Among crystals that contain palladium, a crystal with the wanted maximum atomic spin moment

Among 12 crystals that contain palladium, the aim is to find a crystal with a maximum atomic spin moment of 0.698 μB, within 0.100 μB. The calculations use PBE in VASP 6.6.1 and treat one candidate at a time.

The following table lists the density of states near the Fermi level of each candidate, taken from earlier calculations.

```
candidate   structure  DOS within 0.2 eV of the Fermi level (states/eV per atom)
MnPd4          I4/mmm                                                       1.16
FeNiPdRh         Pmmm                                                       0.77
Mn3NiPdPt        Pmm2                                                       0.48
Co3Ni2Pd5        P3m1                                                       1.35
TiCo2Pd          P4mm                                                       1.15
CoNi2Pd         F-43m                                                       1.28
FePdIr6        P4/mmm                                                       1.35
ScFePd           Imma                                                       0.91
CoPdRu2        P4/mmm                                                       1.38
MnNi2Pd        I4/mmm                                                       1.34
Co2Pd2SiGe      P-6m2                                                       0.73
Ni4PdPt          R-3m                                                       1.74
```

Since earlier results for crystals that contain palladium show that those with a higher density of states near the Fermi level mostly have a smaller maximum atomic spin moment, the density of states near the Fermi level of each candidate offered a guide to where its maximum atomic spin moment would lie.

The first candidate is MnNi2Pd, and its maximum atomic spin moment comes out as 3.547 μB. This is above the target, and Ni4PdPt is chosen next for its higher density of states near the Fermi level of 1.74 states/eV per atom. It yields 0.486 μB. With the value too low, a candidate with a lower density of states near the Fermi level follows. CoPdRu2, whose density of states near the Fermi level is 1.38 states/eV per atom, gives 1.074 μB. The search stops without a match. Based on the values obtained so far, a suitable crystal would need a density of states near the Fermi level from 1.38 states/eV per atom to 1.74 states/eV per atom, and no remaining candidate has one in that range. Of the crystals computed, Ni4PdPt came nearest, with 0.486 μB.